The task is to find the pressure that gives LaGa2BiO6 (P4/mmm) a band gap of 2.34 eV within 0.01 eV. Each run is a PBE calculation in CP2K. The set of possible settings is fixed: 0, 3, 6, 9 and 12 GPa.

I started at 9 GPa, which gives 2.55 eV. The value is above the target. With a single point the direction is unknown, so I tried 6 GPa next, which gives 2.48 eV.

A linear estimate from the last two points puts the target near 0.0 GPa. The closest setting that can be run is 0 GPa, and it gives 2.34 eV. That is within the tolerance, so the search stops here.